Here are 8 films that contain silicon. We want one whose minimum direct gap comes to 5.7 eV, within 0.1 eV. Candidates are calculated one after another with PBEsol in Quantum ESPRESSO 7.5. For each candidate, the mean nearest-neighbour distance comes from earlier calculations. They are listed below.

```json
[
  {"candidate": "Si5S2O8(0001)", "crystal structure": "–", "film": "9 Å, S at the surface", "mean nearest-neighbour distance (Å)": 1.66},
  {"candidate": "SiO2(100)", "crystal structure": "Pna2_1", "film": "5.1 Å", "mean nearest-neighbour distance (Å)": 1.62},
  {"candidate": "ZnSiO3(001)", "crystal structure": "C2/m", "film": "22.1 Å", "mean nearest-neighbour distance (Å)": 1.77},
  {"candidate": "SiGeN2O(010)", "crystal structure": "Cc", "film": "5.6 Å", "mean nearest-neighbour distance (Å)": 1.68},
  {"candidate": "Al2SiGeO7(010)", "crystal structure": "Cm", "film": "11.8 Å", "mean nearest-neighbour distance (Å)": 1.72},
  {"candidate": "MgSiN2(100)", "crystal structure": "Pna2_1", "film": "5.3 Å", "mean nearest-neighbour distance (Å)": 1.74},
  {"candidate": "NaScSi2O6(001)", "crystal structure": "C2/c", "film": "5.1 Å", "mean nearest-neighbour distance (Å)": 1.71},
  {"candidate": "ZrSi3O8(010)", "crystal structure": "Cmmm", "film": "9.5 Å", "mean nearest-neighbour distance (Å)": 1.77}
]
```

For films that contain silicon, the mean nearest-neighbour distance and the minimum direct gap tend to move in opposite directions. Earlier results show that a larger mean nearest-neighbour distance mostly means a smaller minimum direct gap. The search follows that hint.

The first calculation is for NaScSi2O6(001). It yields 2.8 eV. This is below the target. A candidate with a smaller mean nearest-neighbour distance should help, and SiO2(100) has one, at 1.62 Å. Its result is 5.7 eV. This crystal is the one the search was looking for.